The search seeks, among 13 crystals of space group P4/mmm that contain sulfur, one with a maximum zone-centre phonon frequency without LO shift of 152.7 cm⁻¹ to within 10.0 cm⁻¹, calculating each candidate in turn with PET-OMat-S in UPET. Earlier calculations give the following mean nearest-neighbour distances for the candidates.

```
candidate  mean nearest-neighbour distance (Å)
CsLaSn2S6                                2.731
LaCrSO2                                  2.252
Hg4As2S                                  2.785
Zn3SnS4                                  2.508
NaTaSO2                                  2.243
CaTi2PbS6                                2.568
Ba2CeWS6                                 2.679
NaLaSn2S6                                2.718
Sn2SeS                                   2.976
PrAlSO2                                  2.191
Cd4Te2SeS                                2.942
CdSnTeS                                  2.886
ZnCoSn2S4                                2.373
```

In earlier results for crystals of space group P4/mmm that contain sulfur, those with a larger mean nearest-neighbour distance mostly showed a lower maximum zone-centre phonon frequency without LO shift. Candidates are chosen with this in mind.

CaTi2PbS6 is taken first and gives 394.0 cm⁻¹. Too high, so the search turns to a larger mean nearest-neighbour distance, choosing Cd4Te2SeS (2.942 Å), which gives 142.3 cm⁻¹. The last two results, joined by a straight line, point to a mean nearest-neighbour distance near 2.927 Å. Among those left, CdSnTeS at 2.886 Å is closest, and it gives 157.3 cm⁻¹. This crystal meets the criterion, and the search concludes after three runs.